A search was made among 15 crystals of space group P422 for a volume per atom of 13.924 Å³, within 0.900 Å³, with each candidate calculated in turn using r2SCAN in VASP 6.6.1.

The mean atomic mass of each candidate was already known and is listed in the following table.

\begin{tabular}{lr}
\hline
candidate & mean atomic mass (u) \\
\hline
TaNbS8 & 53.0 \\
KNa3In4Te8 & 99.3 \\
Nb8Ni2SiSn & 84.0 \\
TaNbSe8 & 90.6 \\
ZrHfSn2O8 & 52.9 \\
ZrHfV2O8 & 41.6 \\
Cr8BC3 & 38.6 \\
Nb8FeCoSi2 & 76.2 \\
K3NaIn4Te8 & 101.3 \\
Nb8Ni2SiSb & 84.2 \\
In8Cu2AgAu & 112.5 \\
TaNbTe8 & 129.5 \\
ZrHfGe2O8 & 45.2 \\
ZrHfTi2O8 & 41.1 \\
ZrHfSi2O8 & 37.8 \\
\hline
\end{tabular}

Earlier results for crystals of space group P422 showed that those with a higher mean atomic mass mostly had a larger volume per atom, and this guided the choice of candidates.

The first calculation, for ZrHfGe2O8, yielded 10.232 Å³. As the value fell short of the target, the next candidate was TaNbS8, whose mean atomic mass was higher at 53.0 u. The result was 18.855 Å³. A linear estimate based on the last two results gave a mean atomic mass of about 48.5 u. The candidate ZrHfSn2O8, with 52.9 u, was closest and resulted in 11.186 Å³. After three runs, the search was closed without a result. The rule that guided it, applied to the values already obtained, called for a mean atomic mass between 52.9 u and 53.0 u. No candidate that remained untried fell within these bounds, and the nearest value found was 11.186 Å³, for ZrHfSn2O8.